Tuning the extinction coefficient at 589 nm of Bi2TeSe2 (R-3m) by strain along [0001] under uniaxial stress

The aim is to find the strain along [0001] under uniaxial stress that gives Bi2TeSe2 (R-3m) an extinction coefficient at 589 nm of 4.47, to within 0.03. Runs with rev-vdW-DF2 in VASP 6.6.1 settle the question. Runs are available only at the following settings: 0, +1.2, +2.4 and +3.6 %.

At 0 %, the starting point, the result is 5.11.

A first run at the edge of the range gave too high a value. There is nothing further out to try, so the search moves inward to +1.2 %, which yields 4.92.

A linear estimate from the last two runs points to about +4.0 %. The run is made at +3.6 %, the nearest available setting, and yields 4.48.

That falls within the tolerance, which completes the search in three runs.